To establish the share of Si replaced by Ge at which the Grüneisen parameter of SiC (zinc blende) equaled 0.750 to within 0.007, a series of PET-OMAD-S calculations was run in UPET. Only the settings 0, 25, 50, 75 and 100 % were available for the calculations.

A first calculation was performed at 75 % and yielded 0.803.

The value so far was too high, so a second calculation was performed at 25 % to determine the direction. This gave 0.746. This met the target of 0.750 within the tolerance, completing the search after two runs.